My goal was a lattice parameter b of 6.3547 Å for ZnSiN2 (Pna2_1), within 0.0090 Å, by adjusting the share of Zn replaced by Mg. I did the calculations in VASP at the PBE level. The settings available to me are 0, 25, 50, 75 and 100 %, and nothing in between.

At 100 %, the first result was 6.4947 Å. The value from my first run was too high, and that run had used the last setting available in that direction. That left one side only, so I tried 75 % and got 6.4460 Å. A linear estimate from the two latest runs gives about 28 %. The nearest available setting is 25 %, and there the result was 6.3538 Å. Close enough to the target, so I stopped here.

I have put all of these runs in a table below, in the order they were done.

```
share replaced (%),b (Å)
100,6.4947
75,6.4460
25,6.3538
```